Search among crystals that contain cadmium for a given volume per atom

Using PBE in SIESTA 5.4.2, candidates from 11 crystals that contain cadmium are calculated in turn to find a volume per atom of 31.6 Å³, within 0.9 Å³.

Candidates with their known mean atomic mass:

| candidate | structure | mean atomic mass (u) |
|---|---|---|
| V2Cd2O7 | C2/m | 40 |
| Zr2Cd | I4/mmm | 98 |
| Cs2CdPbCl6 | P4/mmm | 80 |
| CdSnN2 | P3m1 | 65 |
| CdHg4Te5 | I-4m2 | 155 |
| Mg3CdO4 | Pm | 31 |
| CdPbTe2 | C2/m | 144 |
| Rb2HfCdTe4 | P-6m2 | 122 |
| CdCoO2 | P-4m2 | 51 |
| GaCd6Bi | R-3m | 119 |
| Sc2CdS4 | I-42d | 47 |

Among crystals that contain cadmium, a higher mean atomic mass has mostly gone with a larger volume per atom in earlier results, so that guides which candidate to try.

1. First candidate: GaCd6Bi, with a volume per atom of 24.5 Å³.
2. Since the value is too low, CdHg4Te5 is tried next for its higher mean atomic mass of 155 u. It gives 35.6 Å³.
3. Following a straight line through the last two results, a mean atomic mass of about 142 u should fit. CdPbTe2, with 144 u, is the nearest remaining and gives 32.1 Å³.

This is the crystal sought, and the search ends.